This search goes through 12 crystals that contain gallium to find one with an estimated Vickers hardness of 12.0 GPa, within 0.4 GPa. The estimated Vickers hardness is calculated with PET-OMat-S+D3(BJ) in UPET 0.3.1, one candidate at a time.

Here is the bulk modulus of every candidate, taken from earlier calculations:

| candidate | bulk modulus (GPa) |
|---|---|
| AlGaIn3AsP4 (Cm) | 69.21 |
| Ga3InN4 (P-4m2) | 159.55 |
| AlGa4InAs6 (R3) | 63.83 |
| GaIn3Sb4 (P-43m) | 43.67 |
| AlGa4In2P7 (Imm2) | 77.08 |
| AlGaInN3 (Cm) | 162.68 |
| Ga2InSb3 (C222) | 46.25 |
| Ga3In2N5 (R3m) | 148.12 |
| Ga4In3Sb7 (R3m) | 43.40 |
| Ga3AsP2 (Imm2) | 75.84 |
| Ga2InSb3 (P6_3mc) | 45.37 |
| Ga4In2Sb3As3 (P3m1) | 53.57 |

Among crystals that contain gallium, those with a higher bulk modulus have mostly shown a higher estimated Vickers hardness in earlier results. That rule guides the choice here. As a first try, Ga4In2Sb3As3 gives 4.2 GPa. That falls short, so the next candidate is Ga3In2N5, with a higher bulk modulus of 148.12 GPa. Its result is 11.9 GPa. That value is close enough to the target of 12.0 GPa, and this crystal is the one the search was after. It took two runs.